Which of 10 crystals of space group P4/mmm that contain sulfur has a density of 3.765 g/cm³, within 0.300 g/cm³? We calculated the density one candidate at a time with PBEsol in VASP 6.6.1.

We already had the mean atomic mass of each candidate, listed here.

```
candidate   mean atomic mass (u)
SrCaS2                      48.0
NaLaTi2S6                   45.0
BaNa4S2Br2                  50.4
Ba2CeMoS6                   70.3
Ca2Cd2SO3                   48.1
Hg2SeS                     128.1
SnPb3Te3S                  144.4
Lu8Te3SO8                   97.1
Ba2SeS                      96.4
Cd4Se3S                     89.8
```

The choice is guided by earlier results for crystals of space group P4/mmm that contain sulfur, in which a higher mean atomic mass mostly came with a higher density.

We started with Ca2Cd2SO3, which gives 5.128 g/cm³.

This is too high, so we turned to a crystal with a lower mean atomic mass: NaLaTi2S6, whose mean atomic mass is 45.0 u, gives 3.619 g/cm³.

This lies within the tolerance around the target of 3.765 g/cm³, so this crystal is the one sought, found after two runs.